Which of 10 crystals of space group C2/m that contain tellurium has a Debye temperature of 243 K, within 7 K? To answer this, the Debye temperature is calculated with PET-OMat-S in UPET 0.3.1 for one candidate after another. The following table gives the mean nearest-neighbour distance of the candidates, based on earlier calculations.

```
candidate	mean nearest-neighbour distance (Å)
Mg6TeSe5	2.73
Ag4TeSe2S3	2.66
Fe3Te4	2.56
Pb7Te2S5	3.01
GeSn4PbTe6	3.13
Pb4TeSeS2	3.06
HgPdPtTe3	2.70
Sr2MnTeO6	2.09
Cd6Te3Se2S	2.88
Al2GaTe3	2.87
```

Earlier results for crystals of space group C2/m that contain tellurium show that those with a larger mean nearest-neighbour distance mostly have a lower Debye temperature. This guides the choice of candidates.

1. Starting with Mg6TeSe5, the calculated Debye temperature is 353 K.
2. Since the value is too high, the next choice is GeSn4PbTe6, with a larger mean nearest-neighbour distance of 3.13 Å. The result is 188 K.
3. A straight line through the last two results puts the target at a mean nearest-neighbour distance of about 3.00 Å. Of the candidates left, Pb7Te2S5 comes nearest, at 3.01 Å, and it gives 189 K.
4. The result is below the target. We therefore move to a crystal with a smaller mean nearest-neighbour distance, namely Al2GaTe3 (2.87 Å), which gives 240 K.

This crystal meets the requirement, and the search ends here.